We want the strain along [001] under uniaxial stress that brings the band gap of MgGeP2 (I-42d) to 1.392 eV, to within 0.007 eV. Calculations with LDA in GPAW 26.7.0 are used to find it. In this workflow the setting can take the values 0, +0.8, +1.6 and +2.4 % and nothing in between.

The search begins with a run at +1.6 %, which gives 1.371 eV. The value is too low. With only one run we cannot tell the direction, so we try 0 % next and get 1.258 eV. That moved us away from the target. We turn around and try +2.4 %, which gives 1.395 eV. That is close enough to 1.392 eV to fall within the tolerance, and the search stops after three runs. Exactly 1.392 eV would correspond to about +2.300 %, interpolated between the runs.

The table below lists every run described above, in the order in which it was made.

<table>
<tr><th>strain (%)</th><th>band gap (eV)</th></tr>
<tr><td>1.6</td><td>1.371</td></tr>
<tr><td>0</td><td>1.258</td></tr>
<tr><td>2.4</td><td>1.395</td></tr>
</table>